The aim is a linear thermal expansion coefficient at 300 K of 5.8 ×10⁻⁶/K for Rh (fcc), within 0.1 ×10⁻⁶/K, by changing the pressure. Each setting was calculated with PBEsol, using VASP. One thing to be aware of is that the setting cannot be varied freely. Runs are possible at 0, 5, 10, 15 and 20 GPa and at no other values.

I started at 0 GPa, which gives 7.7 ×10⁻⁶/K. Starting at an extreme setting has a useful consequence here: the value was too high, so every remaining candidate lies on the same side. The next run used 10 GPa and returned 6.4 ×10⁻⁶/K. The last two points, joined by a straight line, hit the target at about 14.6 GPa. The nearest setting to that is 15 GPa, which comes out at 5.9 ×10⁻⁶/K. That is close enough to 5.8 ×10⁻⁶/K, so no further runs were needed.